# Selection from crystals that contain barium by band gap

From 12 crystals that contain barium, a crystal with a band gap of 3.00 eV, within 0.10 eV, is to be found. Candidates are calculated singly with r2SCAN in the unnamed code. The formation energy of each candidate is known from earlier calculations and is listed below.

| candidate | structure | formation energy (eV/atom) |
|---|---|---|
| BaSrHfTiO6 | Pmm2 | -3.5262 |
| Ba2TaAsO6 | Fm-3m | -2.6745 |
| Ba2RuPbO6 | P4/mmm | -1.9420 |
| BaZn | CsCl type | -0.1555 |
| Ba2NbFeO6 | Fm-3m | -2.8501 |
| BaSr2Ca15 | C2/m | 0.0161 |
| BaZrSe3 | Pnma | -1.9518 |
| BaCaSn2O6 | P4/mmm | -2.3957 |
| Ba2GaFe3O8 | P3 | -2.1277 |
| BaZrGa2O6 | P4/mmm | -2.4605 |
| BaTiO3 | P2_1/m | -3.3357 |
| Ba3LaPb2 | Immm | -0.6131 |

In choosing among the candidates, use is made of the observation that, for crystals that contain barium, a higher formation energy mostly goes with a smaller band gap.

For BaSr2Ca15, the first candidate, the band gap comes out as 0.00 eV.

Too low. A lower formation energy is chosen next, that of BaCaSn2O6 (-2.3957 eV/atom), which yields 2.07 eV.

A straight line through the last two results puts the target at a formation energy of about -3.4793 eV/atom. BaSrHfTiO6 comes nearest among those left (-3.5262 eV/atom) and gives 3.00 eV.

The crystal sought is thus identified after three runs.